### Searching crystals of three elements for a given maximum zone-centre phonon frequency without LO shift

This section searches 11 crystals of three elements for a maximum zone-centre phonon frequency without LO shift of 351 cm⁻¹, with a tolerance of 20 cm⁻¹. We compute the maximum zone-centre phonon frequency without LO shift of one candidate after another with PET-MAD-S 1.6+D3(BJ) in UPET.

Previous calculations provide the volume per atom of all candidates, and the following table summarizes them.

| candidate | structure | volume per atom (Å³) |
|---|---|---|
| Hf3Se2S4 | P-3m1 | 23.29 |
| BiTeCl | P6_3mc | 32.81 |
| ZrTiO4 | Cmmm | 11.53 |
| AgBiF4 | R-3m | 15.34 |
| NaBrF | I4/mmm | 18.81 |
| W4Se5O3 | Cm | 17.41 |
| HgCdSe2 | Cm | 28.81 |
| Al2InSb3 | I-4m2 | 30.75 |
| HgPbSe2 | P3m1 | 34.04 |
| Ga2In3Sb5 | Cm | 31.92 |
| CoAgO2 | R-3m | 10.19 |

The choice of the next candidate follows a trend seen in earlier results for crystals of three elements: a larger volume per atom mostly comes with a lower maximum zone-centre phonon frequency without LO shift.

The first candidate is Hf3Se2S4, and its maximum zone-centre phonon frequency without LO shift comes out as 318 cm⁻¹. This result is too low, so we turn to a crystal with a smaller volume per atom: NaBrF, whose volume per atom is 18.81 Å³. It gives 363 cm⁻¹. This is the crystal the search looks for, and the search ends after two runs.